# Screening crystals of 5 elements for a target effective hole mass

This memo covers a search through 11 crystals of 5 elements for an effective hole mass of 1.0 mₑ, with a tolerance of 0.1 mₑ. I run PBEsol calculations in GPAW 26.7.0 on one candidate at a time. Earlier calculations give the band gap for each candidate, as follows.

```
candidate	structure	band gap (eV)
MgTiCdSnO6	R3	2.575
CsRbAgBiCl6	F-43m	1.541
Na2InH4IO4	P4/nmm	3.138
Be2SiGeAs2P2	P1	0.561
Li4Sc2BiSbS8	P-1	1.091
Ag2HgSiTe3S	Cm	0.328
RbKY2Cd2As4	Cm	0.718
ZnCu2SiSe3S	P1	0.842
ZrHfTeSeS2	C2	1.163
Mn2BiSbSe4I2	Cm	0.316
Zr2Hf2TeSe3S4	P1	1.288
```

Earlier results for crystals of 5 elements show that those with a larger band gap mostly have a larger effective hole mass. I used this to guide the choice. Starting with Na2InH4IO4, I obtain an effective hole mass of 1.2 mₑ. Since the result is above the target, I picked a crystal with a smaller band gap: MgTiCdSnO6, at 2.575 eV. It gives 1.4 mₑ. Contrary to the rule, MgTiCdSnO6 ends up further from the target. Band gap does not decide everything, and the search goes on. Since the result is above the target, I picked a crystal with a smaller band gap: Zr2Hf2TeSe3S4, at 1.288 eV. It gives 1.7 mₑ. This is against the rule of thumb: Zr2Hf2TeSe3S4 lies further from the target than before. Other factors besides band gap play a part, so I keep searching. Since the result is above the target, I picked a crystal with a smaller band gap: Mn2BiSbSe4I2, at 0.316 eV. It gives 1.0 mₑ. That is within tolerance of the target, so this is the crystal the search was for.